For Ba3ZrTi2O9 (Pmm2), which pressure brings the density to 6.05 g/cm³, within 0.01 g/cm³? We calculate it with r2SCAN, using VASP. The available runs are at 0, 1.5, 3 and 6 GPa only.

We start at 6 GPa and get 6.25 g/cm³. So far the result is too high. The physics helps here: pressure raises the density. Following that, we run 3 GPa and obtain 6.13 g/cm³. Drawing a line through the last two points puts the target near 1.0 GPa. We take 1.5 GPa, the closest option, and get 6.07 g/cm³. That step went the right way but not far enough, so we go on to 0 GPa. It gives 6.01 g/cm³. Between 0 GPa and 1.5 GPa, which are neighbours, the result passes through 6.05 g/cm³. Still, neither run is within the tolerance. We report 1.5 GPa as the closest, at 6.07 g/cm³. A straight line between the two points gives about 1.0 GPa for the target.

Here are all of those runs together, in the order we ran them.

| pressure (GPa) | density (g/cm³) |
|---|---|
| 6 | 6.25 |
| 3 | 6.13 |
| 1.5 | 6.07 |
| 0 | 6.01 |